The aim here is to find the biaxial strain in the (0001) plane at which GaMo2C (P6_3/mmc) has a density of 8.82 g/cm³, to within 0.02 g/cm³, using PBEsol in GPAW. The calculations are limited to a fixed set of settings, namely -2.4, -1.2, 0, +1.2 and +2.4 %.

A first calculation at +1.2 % yields 8.64 g/cm³. So far the value is too low. Since stretching a crystal usually lowers its density, the next run moves to the side that this points to, with -1.2 %, and gives 8.83 g/cm³. That is within the tolerance, so the search stops here.